# Finding the strain along [100] under uniaxial stress at which Cd5HgSe6 (Cm) reaches a set volume per atom

Target for Cd5HgSe6 (Cm): a volume per atom of 27.45 Å³, within 0.03 Å³. I vary the strain along [100] under uniaxial stress and calculate each setting with Stillinger-Weber in LAMMPS. My calculations are restricted to -2.4, -1.2, 0, +1.2 and +2.4 %, so the answer has to come from those runs.

Starting point: 0 %, giving 27.76 Å³. The value so far is too high. Since stretching a crystal usually gives it more volume, I moved to −2.4 %, which gives 27.45 Å³. That is within the tolerance, so I stop here after two runs.